**Finding the strain along [111] under uniaxial stress that gives TaC (rock salt) a chosen uniaxial stress**

The aim here is to find the strain along [111] under uniaxial stress at which the uniaxial stress of TaC (rock salt) reaches 2.944 GPa, to within 0.700 GPa. This was done with calculations using PBEsol in VASP. The calculations were limited to the settings -1.5, -0.75, +0.75 and +1.5 %. Any answer therefore refers to one of these values rather than to a point in between.

I started at −1.5 %, which gives −6.583 GPa. It is known that more stretching needs more tensile stress. As the result up to this point was too low, this pointed towards −0.75 %, which gave −3.215 GPa. A straight line through the last two runs reaches the target at about +0.62 %. The nearest available setting is +0.75 %, which gives 3.211 GPa. Since this is within the tolerance, the search stopped at this point, having taken three runs.

A summary of each run, in the sequence in which they were made, is given in the table below.

```
strain (%)  uniaxial stress (GPa)
−1.5                       −6.583
−0.75                      −3.215
0.75                        3.211
```